We want to find, among 12 films with (10-10) faces, one with a surface energy of 3.2 J/m², give or take 0.1 J/m². I calculate the surface energy with PET-OMat-S in UPET 0.3.1 for one candidate after the other. The table below lists the mean nearest-neighbour distance for each candidate, taken from earlier calculations.

| candidate | crystal structure | film | mean nearest-neighbour distance (Å) |
|---|---|---|---|
| Al3Ga3Sb3As2P(10-10) | P31m | 12.5 Å | 2.492 |
| AlAs(10-10) | wurtzite | 6.9 Å | 2.422 |
| Mg5In(10-10) | P-62m | 19.2 Å | 3.121 |
| PdTe(10-10) | NiAs type | 10.8 Å | 2.771 |
| TaVC2(10-10) | R-3m | 4.4 Å | 2.025 |
| Al3NiCu2(10-10) | P-3m1 | 3.6 Å | 2.470 |
| ZnSe(10-10) | P6_3mc | 3.4 Å | 2.402 |
| Al5Mo(10-10) | P6_322 | 12.8 Å | 2.712 |
| NiPdSi(10-10) | P-62m | 21.2 Å | 2.359 |
| TaN(10-10) | P-62m | 7.5 Å | 2.084 |
| Cr2AlC(10-10) | P6_3/mmc | 7.4 Å | 2.126 |
| AlCo(10-10) | R-3m | 3.9 Å | 2.355 |

In earlier results for films with (10-10) faces, the ones with a larger mean nearest-neighbour distance were mostly the ones whose surface energy was lower, and that guided the order of the search. I started with Mg5In(10-10), which gave 0.7 J/m². That is too low, so the next candidate has a smaller mean nearest-neighbour distance: AlCo(10-10), with 2.355 Å. It gave 1.7 J/m². Too low, so the search moved to a smaller mean nearest-neighbour distance. The next candidate, TaVC2(10-10) with 2.025 Å, gave 3.2 J/m². That matches the target of 3.2 J/m² within the tolerance, so this is the crystal I was looking for. It took three runs to find it.